Goal: a formation energy of 0.3213 eV/atom for SiGe (Pm), within 0.0030 eV/atom, by choosing the share of Ge replaced by C. Method: PBE, run in GPAW 26.7.0. Only the settings 0, 33.3, 66.7, 83.3 and 100 % are open to us.

We begin at 66.7 %. The result is 0.3277 eV/atom. This value is too high. One run does not show which way to go. So a second run is made at 100 %, and it gives 0.4539 eV/atom.

The last step made things worse. Going to 33.3 % instead, on the other side, gives 0.3107 eV/atom. Consider the neighbours 33.3 % and 66.7 %. One result lies below 0.3213 eV/atom, the other above. Both lie outside the tolerance. The closer of the two is 66.7 %, at 0.3277 eV/atom. Drawing a straight line between them gives about 54 % for the target.